For PbTe (CsCl type), the pressure is varied until the mean nearest-neighbour distance reaches 3.3856 Å within 0.0060 Å, with each run calculated by BEEF-vdW in VASP 6.6.1. At settings other than 0, 1.5, 3 and 4.5 GPa, no runs could be done.

We start at 1.5 GPa, which gives 3.4574 Å. Up to this point the value was too high. It is known that pressure usually brings the atoms closer together, so the search moved to 4.5 GPa and obtained 3.3873 Å. The difference from the target is within the tolerance, and the search was complete after two runs.